Task: find the pressure at which the lattice parameter c of ZrO2 (P4_2/nmc) reaches 5.13 Å, within 0.01 Å. Calculations use PBEsol in GPAW 26.7.0. Results can be obtained only for 0, 2.5, 5 and 7.5 GPa.

We begin at 5 GPa and get 5.10 Å. The last result was too low. The next step follows because pressure usually shortens the lattice parameters. It is 2.5 GPa, which gives 5.13 Å. This is within the tolerance. The search ends after two runs.